In this section I look for the strain along [111] under uniaxial stress that brings the mean nearest-neighbour distance of SrS (rock salt) to 3.0401 Å, within 0.0009 Å, with calculations done in GPAW at the r2SCAN level. Only the settings 0, +1.2, +2.4 and +3.6 % were available for the runs.

Starting at +1.2 %, the calculation returns 3.0279 Å. Physics gives a clear hint here: stretching a crystal usually moves its atoms apart. With the value too low, the next setting to try was +2.4 %, and it produced 3.0340 Å. A linear estimate from the last two runs puts the target near +3.6 %, so I chose the nearest available setting, +3.6 %, where the result is 3.0405 Å. Since this result lies within the tolerance, the search was complete after three runs.